The aim is the strain along [11-20] under uniaxial stress at which V3Ga3N8 (P-6) has a uniaxial stress of -0.37 GPa (tolerance 0.08 GPa). Runs were done with MACE-MPA-0 in MACE. The setting can only take the values -1.6, -0.8, +0.8 and +1.6 %.

I began at +1.6 % and got 0.79 GPa. The last value is too high, and more stretching needs more tensile stress. The next setting is therefore -0.8 %, with a result of -0.42 GPa. Within tolerance. The answer is -0.8 %, with -0.42 GPa (two runs in total).